For ZnSnP2 (I-42d), we look for the share of P replaced by Sb that gives a band gap of 1.07 eV, to within 0.06 eV. Each run is an HSE06 calculation in the unnamed code. We can carry out runs at 0, 25, 50, 75 and 100 % and at no other settings.

We begin at 100 % and obtain 0.50 eV. Starting at an end of the range gave a value that was too low. That leaves a single direction to search in, and the next choice is 75 %. It yields 0.58 eV.

Right direction, not far enough. At 50 %, one step further, the result is 0.88 eV. Drawing a straight line through the last two results, we expect the target at roughly 34 %. We run at 25 %, the closest available setting, and obtain 1.06 eV. This result lies within the tolerance, which completes the search.

For reference, every run from the steps above is collected in the following table, in the order in which it was made.

| share replaced (%) | band gap (eV) |
|---|---|
| 100 | 0.50 |
| 75 | 0.58 |
| 50 | 0.88 |
| 25 | 1.06 |